At which biaxial strain in the (0001) plane does the density of SiGe3 (R-3m) come to 4.55 g/cm³, within 0.01 g/cm³? This is determined from PET-MAD-S 1.6 calculations carried out in UPET 0.3.1. Runs can be performed at 0, +0.5, +1 and +1.5 % and at no other settings.

At 0 %, the first calculation yields 4.61 g/cm³.

The current value is too high. It is known that stretching a crystal usually lowers its density. The search therefore moves to +1 %, which yields 4.54 g/cm³. The target, 4.55 g/cm³, is thus reached within the tolerance after two runs.